Searching crystals with the half-Heusler structure for a target maximum zone-centre phonon frequency without LO shift

The candidates are 14 crystals with the half-Heusler structure, and the target is a maximum zone-centre phonon frequency without LO shift of 149.92 cm⁻¹, within 7.00 cm⁻¹. Calculations with r2SCAN in the unnamed plane-wave code treat them one at a time. Values of the volume per atom, known from earlier calculations, are given for each candidate in the table below.

| candidate | volume per atom (Å³) |
|---|---|
| TiAlCu | 16.084 |
| InCuAg | 19.076 |
| ScPdSn | 21.549 |
| VRuSi | 15.298 |
| NiSnC | 14.069 |
| LaPdSn | 26.930 |
| YPdSn | 24.107 |
| RbLiSe | 33.327 |
| LiAgO | 12.712 |
| VCoSi | 12.984 |
| VFeBi | 17.035 |
| WMoSi | 17.633 |
| NiPbC | 15.481 |
| ThPtSn | 26.169 |

Earlier results for crystals with the half-Heusler structure show that those with a larger volume per atom mostly have a lower maximum zone-centre phonon frequency without LO shift, and this guides the choice of candidates.

The search opens with NiSnC, at 248.78 cm⁻¹. The value is too high, which points to a larger volume per atom. The next candidate, ScPdSn at 21.549 Å³, gives 207.78 cm⁻¹. Following a straight line through the two latest results, the target lies at a volume per atom near 32.105 Å³, so RbLiSe (33.327 Å³), the nearest remaining candidate, is tried and gives 148.70 cm⁻¹. The search therefore ends here, with this crystal as the one sought.